# Search over shear strain between [110] and [001] for a target Fermi velocity in TiC (rock salt)

The aim is to find the shear strain between [110] and [001] that brings the Fermi velocity of TiC (rock salt) to 5.576 ×10⁵ m/s, within 0.030 ×10⁵ m/s. We answer this with PBEsol in VASP. The available settings are limited to 0, +1.12, +2.25 and +3.38 %.

The search begins at +2.25 %, which gives 5.384 ×10⁵ m/s.

This is too low, and a single run does not show which way to go, so we add a run at 0 %. It gives 5.642 ×10⁵ m/s.

We narrow the range between 0 % and +2.25 % with a run at +1.12 %, which yields 5.485 ×10⁵ m/s.

Between 0 % and +1.12 %, two adjacent settings, the result passes the target of 5.576 ×10⁵ m/s, but neither run lands within the tolerance. We report 0 % as the closest, with 5.642 ×10⁵ m/s. Linear interpolation places the target at about +0.5 %.